The search looks for the biaxial strain in the (0001) plane that brings the mean nearest-neighbour distance of Cd2HgS3 (P3m1) to 2.5694 Å within 0.0020 Å, using PBE calculations in VASP. Each run must use one of the following settings: -1, 0, +1 and +2 %.

A first run at 0 % yields 2.5748 Å.

It is known that stretching a crystal usually moves its atoms apart. As the value so far is too high, -1 % is chosen next and yields 2.5650 Å.

No setting meets the tolerance. -1 % and 0 % are neighbours whose results bracket 2.5694 Å, and the closer of the two is -1 % at 2.5650 Å. Linear interpolation places the target near -0.6 %.